Tuning the uniaxial stress of AlGaIn4P6 (Cm) by changing the strain along [100] under uniaxial stress

In this example we wanted to know at which strain along [100] under uniaxial stress the uniaxial stress of AlGaIn4P6 (Cm) reached −1.0 GPa, within 0.2 GPa. We answered this with PBEsol calculations in VASP 6.6.1. We could only run calculations at -3, -1.5, +1.5 and +3 %, so we limited the search to these settings.

We started at +3 % and got 2.2 GPa.

We were too high at this stage. Since more stretching needs more tensile stress, we moved to +1.5 %, on the side that should correct this. That run gave 1.1 GPa.

Using a linear estimate from the last two runs, we expected the target at about −1.4 %. The run at −1.5 %, the nearest available setting, gave −1.0 GPa.

That was close enough, and the search ended here.